Finding a crystal with a set elastic constant C44 among crystals that contain iodine

This search runs through 9 crystals that contain iodine one by one. It stops at an elastic constant C44 of 12 GPa, within 1 GPa. All calculations use LDA in VASP.

Each candidate has a formation energy from earlier calculations. These are listed below.

<table>
<tr><th>candidate</th><th>formation energy (eV/atom)</th></tr>
<tr><td>RbKIBr (R3m)</td><td>-1.87</td></tr>
<tr><td>MgCdPI (P3m1)</td><td>-0.52</td></tr>
<tr><td>Na3ICl2 (P-6m2)</td><td>-1.75</td></tr>
<tr><td>Rb3ICl2 (P-6m2)</td><td>-1.95</td></tr>
<tr><td>Cs2ICl (R-3m)</td><td>-1.97</td></tr>
<tr><td>CsKHI (P4mm)</td><td>-0.97</td></tr>
<tr><td>Mg2AsI (P3m1)</td><td>-0.71</td></tr>
<tr><td>CsBa2PI2 (P-6m2)</td><td>-1.59</td></tr>
<tr><td>Cs2SnPbI6 (P4/m)</td><td>-1.27</td></tr>
</table>

Among crystals that contain iodine, a higher formation energy mostly goes with a lower elastic constant C44. Earlier results show this. The choice of candidate follows it.

Candidate one is MgCdPI. Result: 2 GPa. Too low. Cs2SnPbI6, with a lower formation energy of -1.27 eV/atom, comes next. It yields 5 GPa. The result falls short of the target. So the search moves to a lower formation energy, picking Rb3ICl2 (-1.95 eV/atom). The result is 12 GPa. This is the crystal that was looked for. The search took three runs.